### How the shear modulus of Si3Ge7 (Imm2) depends on share of Si replaced by Sn: status of the search

For Si3Ge7 (Imm2), I want to know at which share of Si replaced by Sn the shear modulus equals 32.89 GPa to within 0.80 GPa. I run UPET with PET-OMat-S at a series of settings to find out. I have set up calculations at 0, 33.3, 66.7 and 100 % only. Settings between these values are not possible.

At 33.3 % I get 41.31 GPa. This is too high. One run does not tell me which direction to go, so I made a second run at 100 %, which gives 32.62 GPa. This result lies within the tolerance, and I ended the search at this point. From interpolation between the runs, I put the exact point for 32.89 GPa at about 97.9 %.